Target: a strain normal to the plane of 1.045 % for La3AlC (Pm-3m), within 0.200 %. To get there, the biaxial strain in the (001) plane is changed and each run is calculated in CP2K with PBE+D3(BJ). Calculations are limited to -3, -1.5, +1.5 and +3 %.

Run 1, at +3 %, yields −1.893 %. Current value too low. As a crystal that is stretched in a plane usually gets thinner across it, +1.5 % is the setting to try now. It gives −0.935 %.

On a linear estimate the target lies at about −1.6 %. The closest setting that can be run is −1.5 %: 0.929 %. Close enough to 1.045 %. Stopped after three runs.